## Finding the biaxial strain in the (0001) plane that gives Li2NbNi3O8 (P6_3mc) a chosen density

Here is our question. At which biaxial strain in the (0001) plane does the density of Li2NbNi3O8 (P6_3mc) reach 5.047 g/cm³, within 0.010 g/cm³? We answer it with PBE calculations in VASP. Only the following settings can be chosen for a run: -4.5, -3, -1.5 and 0 %.

First we try 0 %. We obtain 4.870 g/cm³. The current value is too low. Here the physics helps, since stretching a crystal usually lowers its density. The next setting is therefore -1.5 %. It gives 4.953 g/cm³. A straight line through the two latest points crosses the target at roughly -3.2 %. So we go to -3 %, the nearest setting. This gives 5.042 g/cm³. This result is within the tolerance. No more runs are needed.